**Finding the strain along [110] under uniaxial stress that sets the band gap of Na2TaNbO6 (P4/mmm)**

Which strain along [110] under uniaxial stress gives Na2TaNbO6 (P4/mmm) a band gap of 1.57 eV, within 0.01 eV? Runs with LDA in VASP 6.6.1 are used to find it. Runs are available only at 0, +1.2, +2.4 and +3.6 %.

Starting at 0 %, the calculation gives 1.68 eV. The starting setting was the most extreme one available. Its value exceeded the target. Settings on the far side do not exist, so the search moved the other way. With +2.4 %, the value is 1.62 eV. A linear estimate from the last two runs puts the target near +4.4 %. The closest setting is +3.6 %, which gives 1.57 eV. No further runs are needed. The tolerance is met.